Among 17 crystals that contain magnesium, one is to be found whose formation energy equals −1.8062 eV/atom within a tolerance of 0.0800 eV/atom. The candidates are calculated one after another, with vdW-DF-cx in SIESTA 5.4.2.

Earlier calculations provide the mean nearest-neighbour distance for every candidate, as given in the following table.

<table>
<tr><th>candidate</th><th>structure</th><th>mean nearest-neighbour distance (Å)</th></tr>
<tr><td>Mg2HgSn2S5</td><td>I4/mmm</td><td>2.6556</td></tr>
<tr><td>Mg5Zn2Se7</td><td>Immm</td><td>2.7245</td></tr>
<tr><td>Mg2Pb</td><td>antifluorite</td><td>2.9843</td></tr>
<tr><td>MgGeP2</td><td>Pna2_1</td><td>2.4023</td></tr>
<tr><td>MgHgSe2</td><td>R-3m</td><td>2.7960</td></tr>
<tr><td>Mg2Cd3Te4Se</td><td>R3m</td><td>2.7410</td></tr>
<tr><td>Mg2Cd3O5</td><td>I-4m2</td><td>2.0995</td></tr>
<tr><td>Mg7Al</td><td>P-6m2</td><td>3.1155</td></tr>
<tr><td>Mg3Zn2CdO6</td><td>Pm</td><td>2.0005</td></tr>
<tr><td>MgAlGaO4</td><td>Imma</td><td>1.9571</td></tr>
<tr><td>Ca2MgSe3</td><td>Cc</td><td>2.6833</td></tr>
<tr><td>MgZnSe2</td><td>R-3m</td><td>2.6999</td></tr>
<tr><td>Mg2PI</td><td>R3m</td><td>2.5771</td></tr>
<tr><td>Mg3Zn2CdS6</td><td>Pm</td><td>2.4139</td></tr>
<tr><td>MgZn4Se2S3</td><td>R3m</td><td>2.3901</td></tr>
<tr><td>MgGeO2</td><td>P4mm</td><td>2.0276</td></tr>
<tr><td>MgCdGe2P4</td><td>I-4</td><td>2.4164</td></tr>
</table>

Among crystals that contain magnesium, a larger mean nearest-neighbour distance has mostly been found to go with a higher formation energy. The choice of candidates is guided accordingly.

A first calculation is made for MgHgSe2, giving −0.7572 eV/atom.

Since the result exceeds the target, the next candidate should have a smaller mean nearest-neighbour distance. MgZn4Se2S3 is chosen (2.3901 Å), and −0.8703 eV/atom is obtained.

As the result is too high, MgAlGaO4 is taken next, its mean nearest-neighbour distance of 1.9571 Å being smaller. The calculation gives −2.7001 eV/atom.

A straight-line estimate gives a mean nearest-neighbour distance of approximately 2.1686 Å for the target. Of the candidates left, Mg2Cd3O5 lies nearest, at 2.0995 Å, and a value of −1.8486 eV/atom is found.

Since the target of −1.8062 eV/atom is met within the tolerance, this crystal is taken as the answer.